A search by band gap among crystals of 5 elements

The task: among 10 crystals of 5 elements, find a crystal with a band gap of 0.56 eV, within 0.10 eV. VASP 6.6.1 with G0W0@PBE calculates one candidate after another. Before these calculations, the crystal structures were relaxed with r2SCAN. The table below lists the mean atomic mass of each candidate, which is already known:

| candidate | structure | mean atomic mass (u) |
|---|---|---|
| YScAlGaN4 | Pm | 36 |
| CaAlInTe2S2 | C2 | 72 |
| NaSrHfNbO6 | F-43m | 48 |
| SrMgCdBiSb | P3m1 | 111 |
| MgCdGeSnO6 | R3 | 42 |
| KSrCO3F | P-6m2 | 29 |
| HfSiGePbO8 | P-1 | 51 |
| HfAlGaMoO8 | Cm | 42 |
| BaCaZrTiO6 | F-43m | 41 |
| AlIn3SbAsP2 | Cm | 79 |

Earlier results for crystals of 5 elements show that those with a higher mean atomic mass mostly have a smaller band gap, and this guides the choice of the next candidate.

Starting with HfAlGaMoO8, we find a band gap of 3.51 eV. Since the value is too high, we choose CaAlInTe2S2, with a higher mean atomic mass of 72 u. The calculation gives 3.42 eV. Too high, so we pick a crystal with a higher mean atomic mass, namely SrMgCdBiSb at 111 u. It yields 0.66 eV. With this result, the search has found the crystal it needs.